Which of 11 crystals of space group P-4m2 has a band gap of 0.86 eV, within 0.09 eV? We calculate the band gap one candidate at a time with LDA in Elk. All crystal structures used here come from an earlier relaxation with PBEsol.

The table below lists the mean atomic mass of each candidate, which is already known.

```
candidate  mean atomic mass (u)
Ga2SbAs                    84.0
HfTiO4                     48.4
Cd2TeSe                   107.8
ZrNbO4                     41.4
In2SbP                     95.6
AlBN2                      16.5
CdZnS2                     60.5
Ge3Pb                     106.3
B2SbAs                     54.6
GeSiC2                     31.2
Ga2AsP                     61.3
```

For crystals of space group P-4m2, earlier results mostly pair a higher mean atomic mass with a smaller band gap. Candidates are picked with this in mind.

1. The first candidate is HfTiO4, with a band gap of 2.33 eV.
2. Too high. Moving to a higher mean atomic mass, we try Ga2SbAs (84.0 u) and get 0.00 eV.
3. A straight line through the last two results puts the target at a mean atomic mass of about 70.9 u. Of the candidates left, Ga2AsP comes nearest with 61.3 u, and it gives 0.89 eV.

That matches the target of 0.86 eV, and the search among crystals stops here.